Which of 13 crystals of three elements has a density of 2.321 g/cm³, within 0.200 g/cm³? The density is calculated for one candidate at a time, with PBE in VASP 6.6.1.

The candidates and their known mean atomic mass are listed here.

| candidate | mean atomic mass (u) |
|---|---|
| Al3Co2Ag (Cm) | 51.11 |
| Ni2Ru3Si10 (Immm) | 46.76 |
| MnPtSb (half-Heusler) | 123.93 |
| Mn2FeSn (Ama2) | 71.11 |
| Yb2SeS (P4/mmm) | 114.28 |
| Al3BP4 (P-43m) | 26.96 |
| Bi2SO2 (I4/mmm) | 96.40 |
| GaInS2 (I222) | 62.17 |
| ZrAlCu2 (Heusler) | 61.32 |
| ZnGeO2 (Cmc2_1) | 42.50 |
| TiSnS4 (P-4m2) | 49.14 |
| BaCd3Te4 (Pm-3m) | 123.12 |
| Sr4InBi (P4mm) | 112.38 |

The rule for crystals of three elements is simple. A higher mean atomic mass mostly comes with a higher density. So mean atomic mass guides the search.

The calculation for Mn2FeSn comes first. It gives a density of 8.570 g/cm³. That is too high. So a crystal with a lower mean atomic mass is next: Al3BP4, with 26.96 u. It gives 2.440 g/cm³. This is the crystal we were looking for.